**The pressure at which AgCl (rock salt) attains a prescribed density**

We search for the pressure that gives AgCl (rock salt) a density of 6.158 g/cm³ within 0.040 g/cm³. The density is calculated with PET-MAD-S 1.6 in UPET. Only the settings 0, 2, 4, 6 and 8 GPa are available for calculation.

Starting at 0 GPa, the result is 5.547 g/cm³. The search has so far given a value that is too low. We used the fact that pressure raises the density to choose the next setting. That setting is 4 GPa. The result is 5.985 g/cm³. A linear estimate from the last two runs places the target near 5.6 GPa. The run at 6 GPa, the nearest available setting, gives 6.157 g/cm³. The deviation from 6.158 g/cm³ is within the tolerance. In total, the search took three runs.

The following table gives every run described above, in the order of execution.

| pressure (GPa) | density (g/cm³) |
|---|---|
| 0 | 5.547 |
| 4 | 5.985 |
| 6 | 6.157 |